For Li2O (antifluorite), the minimum direct gap depends on the biaxial strain in the (111) plane. Using HSE06@PBE in GPAW 26.7.0, we search for the biaxial strain in the (111) plane that gives 6.980 eV, within 0.020 eV. The crystal structures were relaxed beforehand with PBEsol. Consider only -1.6, -0.8, 0, +0.8 and +1.6 %, since runs at any other setting are not possible here.

The run at 0 % returns 7.096 eV.

Since the value is too high and one run does not fix the direction, a second point is taken at +0.8 %. It gives 6.987 eV. Since this agrees with the target 6.980 eV within the tolerance, the search stops here.